### Finding the biaxial strain in the (100) plane that gives BiSbTe2S (Cm) a target strain normal to the plane

The aim is to find the biaxial strain in the (100) plane at which BiSbTe2S (Cm) has a strain normal to the plane of -1.8 % to within 0.2 %, using PBE+D3(BJ) in VASP. Calculations can only be run at the following settings: -1.6, -0.8, +0.8 and +1.6 %.

At -0.8 % the result is 0.9 %.

The value so far is too high. Since a crystal that is stretched in a plane usually gets thinner across it, the next run uses +1.6 %, which gives -1.8 %. This meets the target: +1.6 % gives -1.8 %, after two runs in all.